# Pressure as a control on the band gap of TiO2 (P6_3/mmc)

Using LDA in GPAW, we searched for the pressure giving a band gap of 3.581 eV for TiO2 (P6_3/mmc), to within 0.020 eV. All structures had first been relaxed with PBEsol. Only the settings 0, 2, 4, 6 and 8 GPa were accessible to the calculations.

The search began at 0 GPa, with a result of 3.281 eV. Because the first run, at an extreme setting, already gave a value that was too low, the search could only move in one direction. 2 GPa came next and gave 3.367 eV.

Moving further in the same direction, we ran at 4 GPa and obtained 3.447 eV. A linear estimate from the last two runs put the target near 7.3 GPa, so we ran at 8 GPa, the closest setting available. It gave 3.594 eV. This was within the tolerance, and the search ended after four runs.

All runs are collected in the following table in the order they were carried out.

| pressure (GPa) | band gap (eV) |
|---|---|
| 0 | 3.281 |
| 2 | 3.367 |
| 4 | 3.447 |
| 8 | 3.594 |